## Finding the biaxial strain in the (0001) plane that gives Ti2VSnSe8 (P-3m1) a chosen density

This section finds the biaxial strain in the (0001) plane at which Ti2VSnSe8 (P-3m1) has a density of 5.984 g/cm³, within 0.010 g/cm³. The runs use PBE+D3(BJ) in GPAW. Runs are available only at -3.6, -2.4, -1.2 and 0 %.

The first setting is 0 %. It gives 5.787 g/cm³.

The next run uses −2.4 % and gives 5.979 g/cm³. This choice follows from the last result, which was too low, and from the fact that stretching a crystal usually lowers its density.

This meets the target of 5.984 g/cm³ within the tolerance. The search is complete.